The question is at which pressure the lattice parameter c of LiNbO2 (P6_3/mmc) reaches 10.255 Å, within 0.020 Å. Calculations with PET-MAD-S 1.6 in UPET 0.3.1 answer it. Only the settings 0, 4, 8 and 16 GPa are available for runs.

A first run at 0 GPa gives 10.415 Å. Status: the value is too high. Known relation: pressure usually shortens the lattice parameters. Next setting: 8 GPa. Result: 10.135 Å. By a straight line through the last two points, the target lies near 4.6 GPa. 4 GPa is the nearest setting available. It yields 10.263 Å. The tolerance is met. The search concludes with three runs in total.